Pressure as a control on the mean nearest-neighbour distance of SiC (P6_3mc)

This search targets a mean nearest-neighbour distance of 1.861 Å, within 0.002 Å, for SiC (P6_3mc). The variable is the pressure, and MACE-MPA-0 calculations in MACE supply each value. Runs are available at 0, 5, 10 and 15 GPa and at no other settings.

A first run at 0 GPa returns 1.900 Å. The search now has a value that is too high. Because pressure usually brings the atoms closer together, it turns to 10 GPa, and this run produces 1.873 Å. A linear estimate places the target at about 14.4 GPa. Taking the nearest available setting, 15 GPa, we obtain 1.861 Å. With this result inside the tolerance, the search concludes.